Setting share of Mg replaced by Cd for a target lattice parameter a in Mg2ZnO3 (C2/m)

Which share of Mg replaced by Cd gives Mg2ZnO3 (C2/m) a lattice parameter a of 9.8987 Å? The tolerance is 0.0300 Å. Runs with PBEsol in VASP settle this. Runs are available only at the following settings: 0, 25, 50, 75 and 100 %.

Starting at 25 % gives a value of 9.6550 Å.

The result is too low. A second point is needed to find the direction. At 50 % the value is 9.8959 Å. The result matches the target of 9.8987 Å within the tolerance. The search stops after two runs.